This section finds the pressure that gives NaCl (rock salt) a minimum direct gap of 5.18 eV. The tolerance is 0.02 eV. LDA calculations in Elk 10.4.9 are used. The crystal structures were relaxed beforehand with r2SCAN. The choice of setting is limited to 0, 1, 2, 3 and 4 GPa.

The search begins at 0 GPa, which gives 4.80 eV. The search started at an end of the range. That result is too low. The remaining settings all lie on one side. We run 2 GPa next and obtain 5.06 eV. Drawing a straight line through the last two results gives about 2.9 GPa. At 3 GPa, the nearest setting, the result is 5.17 eV. That is close enough to 5.18 eV. No further runs are needed.